Our goal is a minimum direct gap of 0.45 eV, within 0.10 eV, among 11 crystals that contain gallium. We compute the minimum direct gap of one candidate after another with r2SCAN+rVV10 in VASP 6.6.1. r2SCAN supplies the relaxed structures on which these calculations rest.

Our starting point is the mean atomic mass of each candidate, listed below.

```
candidate           mean atomic mass (u)
GaB4N5 (R3m)                       18.30
GaSb (zinc blende)                 95.74
Sc3GaInN5 (R3m)                    38.94
Ga3AsN2 (Cmc2_1)                   52.02
AlGaIn2Sb4 (Cm)                   101.67
GaAl3N4 (P3m1)                     25.84
Ga2CuAuS4 (I-4)                    66.03
Al2Ga2Sb3As (Pm)                   79.20
Ga7As6P (R3m)                      69.18
AlGa4P5 (I-4m2)                    46.07
AlGa4P4N (R3m)                     44.38
```

The choice follows a trend seen in earlier results for crystals that contain gallium. Those with a higher mean atomic mass mostly have a smaller minimum direct gap.

First we calculate Ga2CuAuS4, which gives a minimum direct gap of 0.78 eV.

The value is too high. Next comes Ga7As6P, whose mean atomic mass of 69.18 u is higher, and it gives 1.05 eV.

The result for Ga7As6P moves away from the target, against the rule of thumb, so the mean atomic mass does not decide everything. We need a lower value, so we choose Al2Ga2Sb3As, with a higher mean atomic mass of 79.20 u. Its result is 0.50 eV.

With this crystal the search is complete after three runs, since it is the one we are looking for.